# Finding the strain along [100] under uniaxial stress that gives AlGa2In3P6 (Cm) the volume per atom we want

The question here is simple: which strain along [100] under uniaxial stress gives AlGa2In3P6 (Cm) a volume per atom of 23.207 Å³, to within 0.020 Å³? We answer it step by step with r2SCAN calculations in VASP. We are limited to a fixed set of settings here, namely -1, 0, +1 and +2 %, so no other values can be chosen.

A first run at 0 % returns 22.961 Å³. So far the value is too low. Since stretching a crystal usually gives it more volume, the next setting to try is +2 %, which gives 23.214 Å³. The result is close enough to the target value of 23.207 Å³, so no further runs are needed. An interpolation between the runs suggests that exactly 23.207 Å³ lies at about +1.94 %.